Search over pressure for a given volume per atom of Ba2SrO3 (P-3m1)

Task: set the pressure so that the volume per atom of Ba2SrO3 (P-3m1) is 19.81 Å³, within 0.05 Å³. Method: PW91. Program: GPAW 26.7.0. Runs are possible only at 0, 1, 2, 3 and 4 GPa.

The first run, at 0 GPa, gives 20.35 Å³. The value so far is too high. Since pressure lowers the volume per atom, the next setting is 1 GPa. It gives 20.09 Å³.

From the last two runs, a straight line puts the target at about 2.1 GPa. At 2 GPa, the closest setting, the run gives 19.84 Å³. This matches 19.81 Å³ within the tolerance. The search stops after three runs.